The question is at which share of Pb replaced by Sn the volume per atom of Pb4Te2SeS (C2/m) reaches 28.74 Å³, within 0.10 Å³. I answer it with r2SCAN calculations in VASP. I can run the calculations at 0, 62.5, 87.5 and 100 % and at no other settings.

The first run, at 0 %, gives 31.07 Å³. The first run was made at an extreme of the available settings, and the value obtained was too high. Only the settings on one side therefore remain, and 87.5 % is taken next. It gives 29.86 Å³. The value moves toward the target without reaching it, so I go on to 100 % and get 28.74 Å³. That is within the tolerance, and the search stops here.